To find which of 13 crystals of space group P4mm has a mean nearest-neighbour distance of 2.0875 Å within 0.0400 Å, I calculated the candidates one by one with rev-vdW-DF2 in VASP 6.6.1.

The following table lists the mean atomic mass of each candidate, which was known before the search.

```
candidate   mean atomic mass (u)
CuAgSn2                      102
Cr2TeSe                       78
MgCuO2                        30
CoIrSb2O6                     59
MgCdSn2O4                     55
SrTiO3                        37
ZrSn2Pb3O9                    73
ZnSn5O6                       63
Sn2TeSe                      111
MgPbO2                        66
TiBiO3                        61
In2BiAs                      128
Ni2Ru2SiGe                    70
```

Earlier results for crystals of space group P4mm show that those with a higher mean atomic mass mostly have a larger mean nearest-neighbour distance. I used this to guide the choice of the next candidate.

For the first candidate, MgCdSn2O4, the calculation gives 2.1734 Å. The value is above the target. Moving to a lower mean atomic mass, I calculated SrTiO3, whose mean atomic mass is 37 u, and found 2.0881 Å. The search therefore ends here, with this crystal as the one sought.